### Reaching a set volume per atom in CdPbTeSe (R3m) by changing the strain along [0001] under uniaxial stress

The question is at which strain along [0001] under uniaxial stress the volume per atom of CdPbTeSe (R3m) reaches 28.85 Å³, within 0.02 Å³. We answer it with r2SCAN calculations in VASP. The available runs are at -1.6, -0.8, 0, +0.8 and +1.6 % only.

The first calculation is at 0 %, and it gives 28.68 Å³. We are too low at the moment. We know that stretching a crystal usually gives it more volume. That points to +0.8 %, which gives 28.76 Å³. A straight line through the last two runs reaches the target at about +1.70 %. The nearest available setting is +1.6 %, and it gives 28.84 Å³. That is inside the tolerance. No further runs are needed.

The table below lists every run described above, in the order they were made.

```
strain (%),volume per atom (Å³)
0,28.68
0.8,28.76
1.6,28.84
```